Search for the pressure that gives Al4InSb5 (R3m) the wanted lattice parameter a

Using VASP with r2SCAN, a series of runs for Al4InSb5 (R3m) was made to locate the pressure that gives a lattice parameter a of 4.42 Å to within 0.01 Å. At 0, 1, 2 and 3 GPa, and at no other setting, runs could be performed.

Starting at 1 GPa, the calculation yields 4.40 Å. Because pressure usually shortens the lattice parameters, a result that is too low points to 0 GPa as the next setting. That run gives 4.43 Å. The result meets the target of 4.42 Å within the tolerance, which ends the search.